### Search for a wanted lattice parameter a among crystals of space group P4/mmm that contain sulfur

We look for a crystal with a lattice parameter a of 4.15 Å, within 0.03 Å, among 9 crystals of space group P4/mmm that contain sulfur. Candidates are calculated one at a time with LAK, using VASP. The table below lists the mean atomic mass of each candidate, which is already known.

\begin{tabular}{lr}
\hline
candidate & mean atomic mass (u) \\
\hline
Pb2SeS & 131.4 \\
CrSO6 & 22.5 \\
Mg3ZnS4 & 33.3 \\
SnPbSO2 & 78.0 \\
HfPbSO2 & 89.9 \\
Pb2TeS & 143.5 \\
TiPbSO2 & 63.8 \\
CdPbS2 & 95.9 \\
MgCdS2 & 50.2 \\
\hline
\end{tabular}

For crystals of space group P4/mmm that contain sulfur, earlier results indicate that the lattice parameter a is mostly larger where the mean atomic mass is higher. The choice of candidates follows this trend.

1. The first candidate is Pb2SeS, and its lattice parameter a comes out at 4.38 Å.
2. That is too high. A candidate with a lower mean atomic mass is needed, so CdPbS2 (95.9 u) comes next and gives 4.14 Å.

That value is close enough to 4.15 Å, so this crystal is the one sought, found after two runs.